We have 15 crystals that contain gallium. We want one with an effective electron mass of 0.37 mₑ, give or take 0.02 mₑ. Each candidate is calculated in turn with PBEsol in VASP. The minimum direct gap of every candidate is known from earlier calculations. Here they are.

```
candidate     structure  minimum direct gap (eV)
La2AlGaO6          I4/m                     3.62
ScAlGaN3             Cm                     2.92
Ga4SiSnO10         Amm2                     2.60
AlGa3InAs4P          Cm                     0.52
YGaInN3            C2/m                     0.89
LaY2GaO6           P3m1                     2.15
Ga5InAs3P3           Cm                     0.65
GaInCdTe4          P222                     0.59
Al2Ga2Bi2S9        Pbam                     1.21
YAl2GaO6            R32                     2.67
AlGa2InP4            Pm                     1.46
ScAlGa2In2N6         Cm                     1.42
Y2GaInN4           P2/m                     1.75
GaAgO2             R-3m                     1.84
Ga5InN6              R3                     1.36
```

For crystals that contain gallium, minimum direct gap and effective electron mass tend to rise together. A larger minimum direct gap mostly means a larger effective electron mass. This trend steers the search.

The first candidate is Ga5InN6. Its effective electron mass comes out as 0.14 mₑ.

We are below the target. We pick a crystal with a larger minimum direct gap. That is YAl2GaO6, with 2.67 eV, and it gives 0.36 mₑ.

That crystal meets the target of 0.37 mₑ. The search ends after two runs.